Finding the strain along [010] under uniaxial stress at which PtRu3 (Pmm2) reaches a given density

The target is a density of 14.78 g/cm³ for PtRu3 (Pmm2), within 0.01 g/cm³, and the setting to find is the strain along [010] under uniaxial stress. The runs used r2SCAN in VASP. Settings other than -0.8, 0, +0.8 and +1.6 % cannot be run.

At 0 %, the first run gives 14.84 g/cm³.

The value so far is too high. Since stretching a crystal usually lowers its density, the next run was +0.8 %, which gave 14.79 g/cm³. +0.8 % gives 14.79 g/cm³, which meets the target. The search took two runs.